The question was which of 11 point defects in crystals that contain oxygen has a change in volume per atom of 8.320 %, to within 0.200 %. I calculated the change in volume per atom for one candidate at a time with PET-OMAD-S in UPET 0.3.1. From earlier calculations, the distance to the site's neighbours of each candidate is as follows:

| candidate | crystal structure | defect | mean distance to neighbours (Å) |
|---|---|---|---|
| GaInO3 | R32 | 25% Ge | 1.9674 |
| Sr2TiPbO6 | P4mm | Ta-doped, cell of 40 atoms | 1.8356 |
| CaCu2O3 | Pmmn | Ag-doped, cell of 48 atoms | 2.1702 |
| TiW2MoO8 | Cm | 4.17% N | 1.9349 |
| BaZrO3 | cubic perovskite | Ta-doped, cell of 35 atoms | 2.0053 |
| ZnO | zinc blende | 12.5% Cl | 2.3451 |
| CuO | P4_2/mmc | N-doped, cell of 32 atoms | 1.8889 |
| HfWO5 | Pmma | Mo-doped, cell of 28 atoms | 1.9017 |
| Mg2ZnCdO4 | P4mm | Sb-doped, cell of 32 atoms | 2.3092 |
| RbLaGe2O6 | P4/mmm | 8.33% N | 1.9387 |
| Ti2O3 | R-3c | Hf-doped, cell of 40 atoms | 2.0792 |

Within point defects in crystals that contain oxygen, earlier results point to a larger change in volume per atom for those with a larger distance to the site's neighbours in most cases, so I used that as a guide.

First up was Mo-doped HfWO5, at -0.169 %. Since the result is below the target, I picked ZnO with 12.5% Cl, whose distance to the site's neighbours is larger, at 2.3451 Å. It came out at 8.226 %. So this is the crystal in question, and the search ended after two runs.